## The biaxial strain in the (0001) plane at which Mo2TeSe2S (P3m1) reaches a given density

The question here is what biaxial strain in the (0001) plane brings the density of Mo2TeSe2S (P3m1) to 7.207 g/cm³, within 0.020 g/cm³. Runs with LDA in Quantum ESPRESSO are used to find it. The settings covered by the runs are -1.6, -0.8, 0, +0.8 and +1.6 %. No other settings can be checked with this data.

A first run is made at −1.6 %. It gives 7.295 g/cm³. At this point the value is too high. The search continues on the side given by the fact that stretching a crystal usually lowers its density, which leads to −0.8 % and a result of 7.208 g/cm³. Since this falls within the tolerance, the search is complete.